Using GPAW with PBE0@PBE, we search for the biaxial strain in its plane at which BiSbSe3 (single layer) has a band gap of 1.54 eV, to within 0.01 eV. Structural relaxation was done in a separate step with PBEsol, ahead of these calculations. Runs can be done at 0, +0.75, +1.5 and +2.25 %, but not at any setting in between or beyond.

At 0 %, the first result is 1.74 eV. The value from the first run, taken at one end of the settings, is too high. Settings on one side are all that is left to try. Next comes +0.75 %, giving 1.67 eV.

From a straight line through the two latest results, the target should be reached at about +2.14 %. Running at +2.25 %, the nearest option, gives 1.54 eV. That falls close enough to 1.54 eV, and the search is done.